Searching crystals that contain germanium for a target effective electron mass

We search 11 crystals that contain germanium for an effective electron mass of 0.77 mₑ within 0.02 mₑ, computing one candidate at a time with PBE in VASP. For each candidate we already know the band gap from previous calculations, as the table shows.

| candidate | structure | band gap (eV) |
|---|---|---|
| HfGeO4 | Pnc2 | 3.035 |
| Rb2GeF6 | P-3m1 | 5.774 |
| Ge2SnN4 | Cc | 0.647 |
| HfGe3O8 | C2/m | 1.684 |
| HfGeO4 | Ima2 | 3.885 |
| Ge2Bi2O7 | Fd-3m | 2.110 |
| Ge2SnTe2S | Cm | 0.603 |
| ScInGe2O7 | C2 | 2.752 |
| CsRbGeF6 | F-43m | 5.971 |
| Li2ZnGe2O6 | P2 | 2.780 |
| ZrGe2O6 | C222 | 4.026 |

For crystals that contain germanium, previous calculations show that band gap and effective electron mass mostly rise together. A larger band gap thus points to a larger effective electron mass, and we choose accordingly.

The search begins with Ge2SnTe2S. The calculation yields an effective electron mass of 0.23 mₑ. Since the value falls short of the target, ZrGe2O6 comes next, with a larger band gap of 4.026 eV. It gives 0.89 mₑ. From a linear estimate, the target sits at a band gap of about 3.404 eV. HfGeO4 (Pnc2), with 3.035 eV, is the nearest candidate left and gives 0.50 mₑ. A linear estimate from the last two results points to a band gap near 3.721 eV. The closest remaining candidate is HfGeO4 (Ima2) (3.885 eV), which yields 0.78 mₑ. That matches the target of 0.77 mₑ, and the search ends after four runs.